### Searching among crystals that contain lithium for a crystal with a chosen formation energy

Which of 11 crystals that contain lithium has a formation energy of -0.609 eV/atom, to within 0.050 eV/atom? The formation energy is calculated for one candidate after another with HSE06 in the unnamed code.

Earlier calculations already provide volume per atom for all candidates, summarised in this table.

```
candidate    structure  volume per atom (Å³)
Ba2LiRuO6        Fm-3m                 12.98
Sr2LiRuO6         I4/m                 11.92
LiAl2AgS4          I-4                 20.60
Li2CdSiTe4       I-42m                 30.44
Sr2LiPt            R3m                 33.12
K5Li3O4          P-43m                 17.59
LiGa3As2Se2      P-4m2                 23.13
LiNbO3             R3c                 10.53
Li2Al3AgTe6       P31m                 26.55
LiAlTe2          I-42d                 29.96
Li2Ga2SeS3          C2                 20.83
```

Earlier results for crystals that contain lithium show that those with a larger volume per atom mostly have a higher formation energy. This guides the choice among the candidates.

The search begins with LiAl2AgS4, which gives -1.171 eV/atom. Too low. Next is Li2Al3AgTe6, whose volume per atom of 26.55 Å³ is larger, with a result of -0.598 eV/atom. With this result the crystal that was looked for has been found.